This section determines, by PBEsol calculations in PySCF, the thickness of a film with (001) faces that brings the work function of NbS2 (I4_1/amd) to 5.05 eV with a tolerance of 0.01 eV. The available runs are restricted to 4.8, 7.2, 9.5 and 11.9 Å.

Run one is made at 11.9 Å and gives 5.28 eV.

Next is 7.2 Å, which gives 5.19 eV. It was chosen because the first run, at an extreme of the range, gave a value above the target, so only one side of the range was left to search.

Still short of the target, though heading the right way, so the next run goes on to 4.8 Å. The result is 5.05 eV.

This is within tolerance of the target, so the search ends here.